Calculations with PET-OMat-S in UPET were run to find the biaxial strain in the (11-20) plane that brought the in-plane stress of ScZnInO4 (R3m) to 1.7 GPa within 0.3 GPa. Runs were restricted to -1.6, -0.8, +0.8 and +1.6 %.

At −0.8 %, the initial run yielded −1.6 GPa. It was known that more stretching needs more tensile stress. As the current value was too low, the search moved to +0.8 %, which gave 1.6 GPa. This satisfied the target value, 1.7 GPa, within the tolerance. The search was stopped after two runs.